At which pressure does the density of Ge4Te2SeS (C2/m) come to 6.100 g/cm³, within 0.020 g/cm³? Calculations with LDA in CP2K are used to answer this. Results can be obtained for 0, 1, 2 and 3 GPa, and for no setting in between or beyond.

The search begins at 0 GPa, which gives 6.058 g/cm³.

So far the result is too low. It is known that pressure raises the density. This points to 2 GPa as the next setting, and it gives 6.239 g/cm³.

Since the results at 0 GPa and 2 GPa bracket the target, 1 GPa is chosen next and gives 6.150 g/cm³.

None of the available settings reaches 6.100 g/cm³ within the tolerance. The target lies between the results of the adjacent settings 0 GPa and 1 GPa, and 0 GPa is the closer of the two at 6.058 g/cm³. Linear interpolation gives an estimate of about 0.5 GPa.

All runs are summarised below in order of execution.

| pressure (GPa) | density (g/cm³) |
|---|---|
| 0 | 6.058 |
| 2 | 6.239 |
| 1 | 6.150 |